## Finding a target band gap among crystals of three elements

The goal is a band gap of 2.918 eV, within 0.200 eV. The candidates are 13 crystals of three elements. We calculate them one after the other with PBE+D3+SOC, using GPAW 26.7.0. The structures used here come from an earlier relaxation with PBEsol, which is another method.

For every candidate, the mean atomic mass is known in advance. Here it is.

| candidate | structure | mean atomic mass (u) |
|---|---|---|
| GaAlP2 | P3m1 | 39.7 |
| Zn2SeS | P3m1 | 60.4 |
| SrBrF | P4/nmm | 62.2 |
| LaOF | P4/nmm | 58.0 |
| LaOF | half-Heusler | 58.0 |
| LaOF | R-3m | 58.0 |
| Ga2AsP | P-4m2 | 61.3 |
| Al2Cu3Ag3 | R-3m | 71.0 |
| Cd2SeS | P3m1 | 84.0 |
| GaAlN2 | P3m1 | 31.2 |
| MgAuSn | half-Heusler | 113.3 |
| GaAlAs2 | P3m1 | 61.6 |
| CdSiAs2 | I-42d | 72.6 |

Among crystals of three elements, the band gap is mostly smaller where the mean atomic mass is higher. This is known from earlier results. We choose candidates with it in mind.

The search begins with Ga2AsP, which gives 1.085 eV. The value is below the target. So the next crystal should have a lower mean atomic mass. GaAlP2 has 39.7 u, and it gives 1.515 eV. Too low. We move to a lower mean atomic mass and choose GaAlN2, whose mean atomic mass is 31.2 u. The result is 2.953 eV. So this crystal is the one we wanted. We stop.